**Search among crystals of the Cu3Au type for a target density**

Sought: one of 11 crystals of the Cu3Au type with a density of 6.035 g/cm³, within 0.400 g/cm³. Candidates are calculated one at a time with r2SCAN+rVV10 in VASP 6.6.1. The candidates and their known mean atomic mass are as follows.

```
candidate  mean atomic mass (u)
Ni3Sn                     73.70
ZnCu3                     64.00
TiPd3                     91.78
Ni3Ge                     62.18
MgPd3                     85.89
AgPt3                    173.28
Al3Pb                     72.04
ZnAu3                    164.07
InAu3                    176.43
ZnPt3                    162.66
ZrIn3                    108.92
```

For crystals of the Cu3Au type, earlier results link a higher mean atomic mass to a higher density in most cases. The choice follows this rule.

1. The first candidate is InAu3, with a density of 16.091 g/cm³.
2. The value lies above the target, so Al3Pb is chosen for its lower mean atomic mass, 72.04 u. It yields 5.857 g/cm³.

This is within the tolerance, and the search stops at this crystal after two runs.